Screening crystals that contain tantalum for a target density of states near the Fermi level

One candidate at a time, the density of states near the Fermi level of 11 crystals that contain tantalum is calculated with BLYP in Quantum ESPRESSO 7.5 until one comes to 0.350 states/eV per atom within 0.010 states/eV per atom. The geometries used were relaxed with PBEsol in advance. Known values of mean atomic mass for all candidates are as follows.

| candidate | mean atomic mass (u) |
|---|---|
| TiTa3Al2C2 (P3m1) | 83.59 |
| SrTaNb2O6 (Amm2) | 55.04 |
| TaNbAsP (Imm2) | 94.94 |
| HfTa2WSi4 (Pm) | 104.57 |
| TaW2 (Fmmm) | 182.88 |
| Ba2TaRuO6 (Fm-3m) | 65.27 |
| Ta2NbRu3 (P4/mmm) | 126.34 |
| TaWAs2 (Pmm2) | 128.66 |
| BaTaNb2O6 (Cm) | 60.01 |
| TaW7 (C2/m) | 183.48 |
| TaN (WC type) | 97.48 |

Among crystals that contain tantalum, a higher mean atomic mass has mostly gone with a higher density of states near the Fermi level in earlier results. The choice follows this.

1. Candidate one is SrTaNb2O6: 0.317 states/eV per atom.
2. Below target. Next is BaTaNb2O6, whose mean atomic mass is higher, at 60.01 u. It returns 0.324 states/eV per atom.
3. Too low, so the search moves to a higher mean atomic mass and takes Ba2TaRuO6, with 65.27 u. The result is 0.352 states/eV per atom.

The result is close enough to the target, and the search among crystals stops here.